# Matching a target effective electron mass within a set of crystals of space group R-3

The task is to find, among 12 crystals of space group R-3, a crystal with an effective electron mass of 0.348 mₑ, within 0.040 mₑ. Each candidate is calculated in turn with PBE in the unnamed plane-wave code. The table below lists the band gap for every candidate, taken from earlier calculations.

| candidate | band gap (eV) |
|---|---|
| Lu4Ti3O12 | 2.7 |
| Li2TaPO6 | 3.6 |
| Li2TaSbO6 | 2.9 |
| LiBiO3 | 1.2 |
| CaSnB2O6 | 3.7 |
| Na2MgC2O6 | 4.5 |
| Cd4SiGeSn2O12 | 0.9 |
| Li2NbSbO6 | 2.7 |
| CaSnO3 | 2.9 |
| Sc3InO6 | 3.8 |
| TaAg2AsO6 | 1.3 |
| CdSnO3 | 1.0 |

Earlier results for crystals of space group R-3 show that those with a larger band gap mostly have a larger effective electron mass. We use this to guide the choice.

1. The first candidate is CaSnB2O6, with an effective electron mass of 0.706 mₑ.
2. Too high. We move to Lu4Ti3O12, whose band gap is smaller at 2.7 eV, and get 1.456 mₑ.
3. The result for Lu4Ti3O12 moved away from the target, against the rule of thumb, so the band gap is not all that counts. The search goes on. With the result above the target, the next choice is CdSnO3, which has a smaller band gap of 1.0 eV. Its result is 0.158 mₑ.
4. The last two results, joined by a straight line, call for a band gap of about 1.2 eV. We take LiBiO3, the nearest remaining match at 1.2 eV, and get 0.369 mₑ.

This is close enough, so the search ends with this crystal after four runs.